**Finding the biaxial strain in the (001) plane at which Ti2NbWO8 (Pm) attains a chosen volume per atom**

The aim here is to find at which biaxial strain in the (001) plane the volume per atom of Ti2NbWO8 (Pm) comes to 10.572 Å³, within 0.006 Å³. I answer this with LDA calculations in the unnamed code. Calculations can be carried out only at the following settings: -1.5, -1, -0.5 and 0 %.

The initial calculation at 0 % resulted in 10.608 Å³. Given that stretching a crystal usually gives it more volume, and that the value so far was too high, the appropriate next setting was −1 %. At this setting I found 10.531 Å³. The last two runs, joined by a straight line, point to about −0.47 %. At −0.5 %, the closest available setting, I obtained 10.572 Å³. This is close enough to 10.572 Å³ to fall within the tolerance, so no further runs were needed.